### Solution: the pressure needed for a given lattice parameter c of H2SeO3 (P1)

We look for the pressure that brings the lattice parameter c of H2SeO3 (P1) to 5.748 Å, allowing a deviation of 0.020 Å. Each run uses r2SCAN+D3(BJ) in VASP. Runs are possible at 0, 2, 4 and 6 GPa and at no other setting.

A first run is made at 2 GPa, and it gives 5.700 Å. The value so far is too low. Since pressure usually shortens the lattice parameters, the next setting to try is 0 GPa, which gives 5.788 Å. Since 0 GPa and 2 GPa are neighbouring settings whose results enclose the target of 5.748 Å, and neither result falls within the tolerance, no available setting meets the target. We report 0 GPa, which comes closest with 5.788 Å. A straight line between the two results puts the target at about 0.9 GPa.